We seek the biaxial strain in the (100) plane at which the mean nearest-neighbour distance of AlGa4InP6 (Cm) comes to 2.3764 Å, within 0.0005 Å. Each run is a calculation with PET-OMAD-S in UPET 0.3.1. Only the settings 0, +0.5, +1 and +1.5 % can be computed.

The search starts at 0 %, where the value is 2.3666 Å.

At this stage the value is too low. Because stretching a crystal usually moves its atoms apart, the search moves to +1 %. The result is 2.3737 Å.

A straight line through the last two runs reaches the target at about +1.38 %. The nearest available setting is +1.5 %, and it gives 2.3767 Å.

This lies within the tolerance. The search ends here.

The following table gathers the runs just described. Their order is the order of execution.

```
strain (%)	mean nearest-neighbour distance (Å)
0	2.3666
1	2.3737
1.5	2.3767
```